Screening of films that contain phosphorus for a specified ionisation energy

This memo sets out a search among 12 films that contain phosphorus for an ionisation energy of 5.106 eV within 0.030 eV, calculating one candidate at a time with LDA in CP2K 2026.2. The table below lists the band gap of every candidate, as obtained in earlier calculations.

```
candidate             crystal structure                     film  band gap (eV)
GaInP2(11-20)                       R3m                    4.0 Å            0.6
In3SbAsP(100)                      Imm2                    4.3 Å            1.0
Zn7Al7Sb2P5S7(11-20)                  –  13 Å, Sb at the surface            1.5
AlIn2SbP2(010)                     Imm2                    8.6 Å            0.6
RbPC2N2(100)                          –    9 Å, P at the surface            2.9
GaTlAsP(11-20)                      R3m                    6.2 Å            0.4
GaP(110)                    zinc blende                    9.6 Å            0.8
GaAlP2(100)                       P-4m2                    9.6 Å            0.8
Zn7Al7P5S7N2(11-20)                   –   13 Å, N at the surface            1.6
In3As2P(100)                         C2                    6.3 Å            0.3
Zn7Al7As2P5S7(11-20)                  –  13 Å, As at the surface            1.7
B6AsP2N3(10-10)                    P31m                    8.7 Å            0.5
```

Past results for films that contain phosphorus suggest that a larger band gap mostly means a higher ionisation energy, and this is used to guide the search. Zn7Al7Sb2P5S7(11-20) was calculated first and gives 5.646 eV. The value exceeds the target. We therefore moved to GaTlAsP(11-20), whose band gap is smaller at 0.4 eV, and obtained 5.179 eV. Since the value is too high, the search moves to a smaller band gap and takes In3As2P(100) (0.3 eV), which yields 5.089 eV. This crystal meets the requirement, and no further candidates need checking.